At which strain along [100] under uniaxial stress does the density of Nb2Mo5 (Fmmm) reach 9.849 g/cm³, within 0.009 g/cm³? PBEsol calculations in VASP 6.6.1 answer this. The set of possible settings consists of -2, -1, 0, +1 and +2 % and nothing in between.

We begin with 0 %. The result is 9.942 g/cm³. The current result is too high. We use the fact that stretching a crystal usually lowers its density and choose +1 % as the next setting. This run gives 9.896 g/cm³. Through the last two results, a straight line hits the target near +2.0 %. At +2 %, the nearest setting we can use, we get 9.849 g/cm³. The result meets the target 9.849 g/cm³ within the tolerance, and we stop here after three runs.